### Screening crystals that contain aluminium for a target band gap

In this exercise, we search 12 crystals that contain aluminium for one with a band gap of 3.9 eV, to within 0.2 eV. Each candidate is calculated separately with GLLB-SC in GPAW 26.7.0. The crystal structures had been relaxed with PBEsol before these calculations.

We already know the mean atomic mass of all candidates. They are listed below.

```
candidate           mean atomic mass (u)
Al4SbP3 (P-43m)                    40.33
ScAl3O6 (P-3m1)                    22.19
MgAlGaO4 (Imma)                    26.43
Al3InAs4 (P-43m)                   61.93
Al3Ga3As4P2 (P3m1)                 54.31
AlB2Sb3 (I-4m2)                    68.98
Al2Se3 (R-3c)                      58.18
Al2InAs3 (Imm2)                    65.59
GaAlN2 (Pmc2_1)                    31.18
TaAlO4 (P-4m2)                     45.32
Al2AsP (P-4m2)                     39.96
Y2ScAlGaN5 (Cm)                    38.95
```

Earlier results for crystals that contain aluminium show that those with a higher mean atomic mass mostly have a smaller band gap. We use this to guide the choice. First we calculate Al4SbP3 and obtain 1.3 eV. Too low. Next is ScAl3O6, whose mean atomic mass is lower, at 22.19 u. Its result is 7.2 eV. From a linear estimate based on the last two runs, the target should lie at a mean atomic mass near 32.34 u. The closest candidate left is GaAlN2, with 31.18 u. Its result is 4.8 eV. A straight line through the last two results puts the target at a mean atomic mass of about 34.55 u. Of the remaining candidates, Y2ScAlGaN5 (38.95 u) comes nearest, and it gives 2.6 eV. The search ends here without a hit. The rule that guided it, combined with what we computed, points to a mean atomic mass somewhere from 31.18 u to 38.95 u. There is no untried candidate in that interval, so we stop. For the record, the closest result was the one for GaAlN2, at 4.8 eV.